Finding a set transverse speed of sound among crystals of space group Cmmm

This search covers 9 crystals of space group Cmmm. The target transverse speed of sound is 3.5 km/s, within 0.1 km/s. Candidates are calculated one after the other with PET-OMat-S in UPET 0.3.1. Known values of mean nearest-neighbour distance from earlier calculations are given in the table for each candidate.

| candidate | mean nearest-neighbour distance (Å) |
|---|---|
| Al2CoNi | 2.481 |
| Al3Ni2Ru | 2.506 |
| GdCoNi4 | 2.483 |
| TiNbCr2O8 | 1.977 |
| TiSnO4 | 2.002 |
| HfNbCo4Si4 | 2.350 |
| ZrTi2NbB8 | 1.980 |
| Re3MoO12 | 1.890 |
| Ge3SnSe4 | 2.847 |

Earlier data on crystals of space group Cmmm: mean nearest-neighbour distance and transverse speed of sound mostly move in opposite directions. So a larger mean nearest-neighbour distance points to a lower transverse speed of sound. This guides the selection.

Start with TiSnO4. The run gives 4.1 km/s. This is too high. The next choice is HfNbCo4Si4, whose mean nearest-neighbour distance is larger, at 2.350 Å. It gives 3.5 km/s. The result is within the tolerance. This crystal is the answer. The search took two runs.